**Search over share of As replaced by Sb for a target lattice parameter a in AlInAsP (P3m1)**

The target is a lattice parameter a of 4.1791 Å for AlInAsP (P3m1), within 0.0070 Å. To find the share of As replaced by Sb that gives it, runs with LDA in VASP 6.6.1 were made. Only the following settings are available for the runs: 0, 33.3, 66.7 and 100 %.

At 33.3 %, the first run gives 4.0821 Å. Since the value is too low and the direction is not yet known, a second run follows at 66.7 %, giving 4.1285 Å.

Moving further in the same direction, to 100 %, yields 4.1761 Å. This lies within the tolerance, and the search ends here.